Calculations with MACE-MPA-0, run in MACE, can tell us at which strain along [110] under uniaxial stress the mean nearest-neighbour distance of Ca3PbO (Pm-3m) comes to 2.6586 Å, within a tolerance of 0.0005 Å. It helps to keep in mind that the calculations cover just -1, 0, +1 and +2 %, and nothing beyond these settings.

The first run, at 0 %, gives 2.6563 Å.
The value so far is too low. Since stretching a crystal usually moves its atoms apart, the next setting to try is +2 %, on the side this points to. It gives 2.6588 Å.
This is close enough to the target of 2.6586 Å, so the search stops after two runs.
Between the calculated points, the exact value of 2.6586 Å would fall at roughly +1.84 %.